Out of 11 crystals that contain oxygen, which has a band gap of 4.65 eV, within 0.09 eV? I computed candidates one after another with G0W0@r2SCAN in VASP 6.6.1. Relaxation was done separately, with HSE06. Candidates and their known mean atomic mass:

| candidate | mean atomic mass (u) |
|---|---|
| Sc3In3WO12 (R3) | 45 |
| Y3NbO7 (Cmcm) | 43 |
| Ta2O5 (C2/c) | 63 |
| SiGeSn2O8 (I-4m2) | 39 |
| Li3AlGa2O6 (Cm) | 24 |
| Sr2HfTiO6 (P4/mmm) | 50 |
| Ba2BiSbO6 (R-3) | 70 |
| Zr3TiO8 (I-42m) | 37 |
| HfTiO4 (I-4m2) | 48 |
| Zr2SiGeO8 (I-4m2) | 34 |
| LaAlAu2O4 (C2/m) | 78 |

The choice uses a trend from earlier results for crystals that contain oxygen: where the mean atomic mass is higher, the band gap is mostly smaller.

I started with LaAlAu2O4. Its band gap comes out as 2.33 eV. Fell short. Next, HfTiO4, whose mean atomic mass is lower at 48 u, gives 4.01 eV. Joining the last two results by a straight line, the target falls at a mean atomic mass of about 37 u. Next is Zr3TiO8, at 37 u: 5.37 eV. Linear estimate: the target sits at a mean atomic mass near 43 u. Of the remaining candidates, Y3NbO7 (43 u) is closest, giving 4.77 eV. A straight line through the last two results puts the target at a mean atomic mass of about 44 u. Closest among those left is Sc3In3WO12 (45 u), which gives 4.72 eV. So this one matches 4.65 eV, and the search ends here.